Strain along [001] under uniaxial stress as a handle on the volume per atom of SrAg2Hg (Cmcm)

For SrAg2Hg (Cmcm), the task is to tune the strain along [001] under uniaxial stress until the volume per atom is 25.58 Å³ to within 0.01 Å³. The calculations were done with PBE in the unnamed code. The calculations can only be done at 0, +1.2, +2.4 and +3.6 %. Any answer has to come from that set.

I started at 0 % and got 25.36 Å³. The value so far is too low. Since stretching a crystal usually gives it more volume, the next setting to try is +2.4 %, which gave 25.51 Å³.

From the last two runs, a linear estimate gives about +3.5 %. The next run is at +3.6 %, the closest setting available, and it gives 25.58 Å³. This one is inside the tolerance, which ends the search.